### Screening crystals that contain antimony by band gap

We look for a crystal among 12 crystals that contain antimony with a band gap of 1.41 eV, to within 0.06 eV. Each candidate is calculated separately, using HSEsol in VASP 6.6.1. We did not relax the structures with the same method: that step was done with PBE. The following table gives the known mean atomic mass of each candidate.

| candidate | mean atomic mass (u) |
|---|---|
| SrHfSb2S2 (P4mm) | 95.62 |
| MnZnSb2O7 (C2) | 43.26 |
| Al2In2SbAs2P (C2) | 73.27 |
| Ga2SbAs (P3m1) | 84.03 |
| Na4NbSbAs4 (I222) | 60.63 |
| HfCdSbN (P3m1) | 106.67 |
| GaSbAs2 (P-4m2) | 85.33 |
| In2SbAs (P-4m2) | 106.58 |
| GaInSb2 (P-4m2) | 107.02 |
| Al4SbAsP2 (Pm) | 45.82 |
| AlGa2SbAs2 (Imm2) | 73.01 |
| ScPdSb (half-Heusler) | 91.05 |

To choose the next candidate, the workflow relies on earlier results for crystals that contain antimony: in these, a higher mean atomic mass mostly comes with a smaller band gap.

1. The search begins with SrHfSb2S2, whose band gap is 0.00 eV.
2. That is too low, so the next candidate has a lower mean atomic mass: Al4SbAsP2, with 45.82 u. It gives 1.28 eV.
3. Since the value is too low, we pick MnZnSb2O7, whose mean atomic mass is lower at 43.26 u. The calculation gives 1.57 eV.

The search ends here without a match. Judging from the results so far and the rule that guided the search, the crystal we want should have a mean atomic mass between 43.26 u and 45.82 u, but none of the untried candidates falls in that range. The closest result was that of Al4SbAsP2, at 1.28 eV.